At which pressure does the lattice parameter a of In5Sb3As2 (R3m) reach 4.43 Å, to within 0.01 Å? Calculations with PET-OMAD-S in UPET 0.3.1 answer the question. The available runs cover 0, 0.5, 1 and 2 GPa and nothing in between.

We start at 0 GPa and obtain 4.49 Å.

It is known that pressure usually shortens the lattice parameters. With the current value too high, the search moves to 0.5 GPa and obtains 4.47 Å.

The direction was right, but the step was too short. A run at 1 GPa, further along, yields 4.46 Å.

A linear estimate based on the last two runs lands at about 2.50 GPa, so the next run uses 2 GPa, the nearest available setting. It gives 4.43 Å.

This result falls inside the tolerance, and the search stops here.

The following table collects each run described so far, from first to last.

```
pressure (GPa)  a (Å)
0                4.49
0.5              4.47
1                4.46
2                4.43
```